Calculations with PBEsol in VASP are used to determine the pressure at which CaZn2Sb2 (P-3m1) reaches a mean nearest-neighbour distance of 2.733 Å, allowing a deviation of 0.004 Å. Calculations are available only at 0, 1.5, 3 and 6 GPa, so the answer can be given only in terms of these settings.

The first setting tried is 0 GPa, which gives 2.775 Å.

It is established that pressure usually brings the atoms closer together. As the value found up to this point is too high, the search continued at 3 GPa, where the calculation gave 2.734 Å.

The target is met at 3 GPa, where the value comes to 2.734 Å, and two runs were needed in all.